Objective: identify which of 12 crystals of space group Pmn2_1 that contain oxygen has a minimum optical phonon frequency of 69.5 cm⁻¹, within 5.0 cm⁻¹. The minimum optical phonon frequency is calculated for one candidate at a time with PBE in VASP 6.6.1. Values of volume per atom for all candidates are available from earlier calculations and are given in the table.

```
candidate  volume per atom (Å³)
InHO2                     10.41
TiGeO4                    10.23
Li3VO4                    10.86
YHO2                      11.74
NbVO5                     13.50
Li3BiO4                   12.37
Li3PO4                     9.93
SiGeO4                     8.88
TaVO5                     13.33
GeSnO4                    11.15
AlHO2                      7.26
ZrGeO4                    11.42
```

For crystals of space group Pmn2_1 that contain oxygen, earlier results indicate that volume per atom and minimum optical phonon frequency mostly move in opposite directions: a larger volume per atom goes with a lower minimum optical phonon frequency. This relation is used to select candidates.

Candidate 1: AlHO2. Calculated minimum optical phonon frequency: 272.9 cm⁻¹. To lower the result, Li3BiO4 is chosen, whose volume per atom is larger (12.37 Å³). Its value is 66.8 cm⁻¹. The search is complete: the crystal sought has been identified after two runs.